## Searching crystals of space group Cmm2 for a wanted formation energy

We search 11 crystals of space group Cmm2 for a formation energy of −2.615 eV/atom, allowing 0.100 eV/atom either way. One candidate at a time, the formation energy is calculated with LDA in the unnamed code.

The table below gives the mean nearest-neighbour distance for each candidate, taken from earlier calculations.

```
candidate    mean nearest-neighbour distance (Å)
ZrSiGe2O8                                 1.8375
ZnCd3Te2Se2                               2.5528
Ga2In2Sb3P                                2.5356
ZnSn5Se6                                  2.7430
WSiGe2O8                                  1.8337
HfSiGe2O8                                 1.8363
Ga2In2SbP3                                2.4432
SiGe2SnO8                                 1.8345
FeCu3Se2S2                                2.2345
MgSn5Se6                                  2.7750
CdSn5Se6                                  2.8085
```

We can use what earlier results tell us about crystals of space group Cmm2. In these, the ones with a larger mean nearest-neighbour distance mostly also have a higher formation energy, and this steers the search.

The first candidate is MgSn5Se6, and its formation energy comes out at −0.401 eV/atom.

Too high. The next candidate should have a smaller mean nearest-neighbour distance, so we pick ZrSiGe2O8, with 1.8375 Å, and get −2.603 eV/atom.

That makes this crystal the one we wanted, and the search is done.